# Pressure as a control parameter for the density of ZnSn4S5 (I4/mmm)

The density of ZnSn4S5 (I4/mmm) was calculated with VASP at the rev-vdW-DF2 level for several values of the pressure, until a value of 5.32 g/cm³ was reached within 0.02 g/cm³. The search is limited to the values 0, 1.5, 3 and 4.5 GPa, at which calculations can be performed.

The first calculation, performed at 0 GPa, yielded 4.87 g/cm³. The value obtained so far was too low. Since pressure raises the density, the search moved to 1.5 GPa, which gave 5.05 g/cm³.

As the target had not yet been reached, the setting was moved further to 3 GPa, where 5.19 g/cm³ was obtained. A linear estimate based on the last two results places the target near 4.4 GPa. The closest available setting is 4.5 GPa, at which 5.32 g/cm³ was obtained. This is within the tolerance, and the search was therefore ended.

A complete list of the runs, given in the order of execution, is provided in the table below.

| pressure (GPa) | density (g/cm³) |
|---|---|
| 0 | 4.87 |
| 1.5 | 5.05 |
| 3 | 5.19 |
| 4.5 | 5.32 |